Question: which of 12 crystals of space group Pmm2 reaches a minimum direct gap of 0.610 eV, within 0.090 eV? Candidates are taken one by one and calculated with PBE in GPAW. For each candidate, the formation energy is already available from earlier work. The table lists them.

```
candidate    formation energy (eV/atom)
Zr2SnPbO6                         −2.46
SrTi2PbO6                         −2.71
Sr2NbSbO6                         −2.37
BaTi2SnO6                         −2.68
Ba2Ti2SO5                         −2.69
Cs2Pb2I3Cl3                       −1.34
Zn3CdTe3S                         −0.50
CaTi2PbO6                         −2.70
BaTi2PbO6                         −2.68
SrZr2SnO6                         −2.86
Si11Ge                             0.01
BC2N                              −0.16
```

To choose among the candidates, we use what earlier results show for crystals of space group Pmm2: a higher formation energy mostly comes with a smaller minimum direct gap. For SrTi2PbO6, the first candidate, the result is 2.853 eV. The result is too high. We move to a crystal with a higher formation energy, Si11Ge (0.01 eV/atom), which gives 0.699 eV. So this crystal meets the target 0.610 eV, and no further candidates need to be checked.